### Dependence of the extinction coefficient at 589 nm of Ag4TeSe5 (I4/m) on the share of Se replaced by S

The aim is to find the share of Se replaced by S at which the extinction coefficient at 589 nm of Ag4TeSe5 (I4/m) reaches 3.439, within 0.050. Calculations with PBEsol in VASP 6.6.1 are used to answer this. Calculations are available only at the settings 0, 40, 60, 80 and 100 %.

Starting at 80 %, the calculation produces 3.044. This is too low. A single run does not show which way the setting should move, so a second run is made at 100 %. It gives 2.905.

A straight line fitted to the previous two runs crosses the target at about 23 %. The next calculation uses the closest available setting, 40 %, and yields 3.469. Since this value is within the tolerance of the target value, no further runs are needed.